I want to know at what pressure the minimum direct gap of ScTaPb2O6 (P4/mmm) comes to 2.02 eV, within 0.01 eV, and I determine this from PBE calculations run in CP2K 2026.2. The crystal structures were relaxed beforehand with r2SCAN. I can run the calculation at 0, 2, 4 and 8 GPa and at no other setting.

Starting point: 2 GPa, with a result of 2.09 eV. The result lies above the target. To see which way the value moves, I made a second run at 0 GPa. It comes out at 2.12 eV. A straight line through the last two runs reaches the target at about 6.7 GPa. The nearest available setting is 8 GPa, which gives 2.02 eV. The result is within tolerance of the target, so no further runs are needed. Total: three runs.